Runs with r2SCAN in the unnamed code determine at which biaxial strain in the (100) plane the density of W3Mo2N5 (Cm) comes to 13.447 g/cm³, within 0.010 g/cm³. Only the settings -1, -0.5, 0, +0.5 and +1 % are accessible to the calculations.

A first run at 0 % gives 13.297 g/cm³.

Because stretching a crystal usually lowers its density, a value that is too low points to the next setting, −1 %. It gives 13.443 g/cm³.

The result meets the target of 13.447 g/cm³ within tolerance, so the search stops here, after two runs.